Screening crystals of two elements for a chosen effective hole mass

Our goal is a crystal with an effective hole mass of 0.8 mₑ, allowing 0.1 mₑ either way. There are 11 crystals of two elements to choose from, and each calculation, done with rVV10 in the unnamed plane-wave code, covers one of them. The table below lists the band gap of each candidate, known from earlier calculations.

<table>
<tr><th>candidate</th><th>structure</th><th>band gap (eV)</th></tr>
<tr><td>AsSe2</td><td>C2</td><td>0.8</td></tr>
<tr><td>CsF</td><td>rock salt</td><td>5.1</td></tr>
<tr><td>CaO</td><td>rock salt</td><td>3.6</td></tr>
<tr><td>Ga2S5</td><td>C2/m</td><td>1.2</td></tr>
<tr><td>Ga2Se5</td><td>C2/m</td><td>0.9</td></tr>
<tr><td>Te2C</td><td>Pnma</td><td>0.5</td></tr>
<tr><td>Te2C</td><td>Pa-3</td><td>1.0</td></tr>
<tr><td>PtO2</td><td>CdI2 type</td><td>1.2</td></tr>
<tr><td>PbS</td><td>Cmcm</td><td>1.0</td></tr>
<tr><td>PbS</td><td>rock salt</td><td>0.4</td></tr>
<tr><td>Se2C</td><td>Pnma</td><td>1.7</td></tr>
</table>

Earlier results for crystals of two elements show that those with a larger band gap mostly have a larger effective hole mass. We use this to guide the choice.

1. Starting with CsF, we get 1.8 mₑ.
2. That's above the target. Next is CaO, whose band gap is smaller at 3.6 eV, and it gives 0.8 mₑ.

This crystal meets the target, and we have found it after two runs.